# Searching crystals of space group Im-3m for a given transverse speed of sound

The candidates are 10 crystals of space group Im-3m. The goal is a transverse speed of sound of 2.538 km/s, within 0.100 km/s. Each candidate is calculated separately with PET-MAD-S 1.6 in UPET. Earlier calculations give the volume per atom for every candidate. They are listed below.

| candidate | volume per atom (Å³) |
|---|---|
| La4MgZn3 | 27.5 |
| AlGa3F12 | 12.9 |
| Mg4Ag3Au | 17.7 |
| Th4As3P | 23.7 |
| Al4Co3Ru | 11.9 |
| Cs3RbCl4 | 34.5 |
| Cs3RbI4 | 47.5 |
| Cs3RbBr4 | 39.4 |
| V3W5 | 15.0 |
| MgSc3Ag4 | 19.7 |

Among crystals of space group Im-3m, a larger volume per atom mostly goes with a lower transverse speed of sound. The search uses this to choose the next candidate.

The first calculation is for Cs3RbBr4. The transverse speed of sound is 1.514 km/s. The value falls short of the target. A crystal with a smaller volume per atom is chosen next: La4MgZn3, at 27.5 Å³. It gives 1.555 km/s. The value is too low. Mg4Ag3Au is calculated next, because its volume per atom of 17.7 Å³ is smaller. The result is 2.075 km/s. The result lies below the target. The search moves to a smaller volume per atom. The next candidate is Al4Co3Ru, with 11.9 Å³. It yields 4.566 km/s. A straight line through the last two results puts the target at a volume per atom of about 16.6 Å³. Among the remaining candidates, V3W5 comes nearest, at 15.0 Å³. It gives 2.510 km/s. The sought crystal has been found. No further candidates are checked.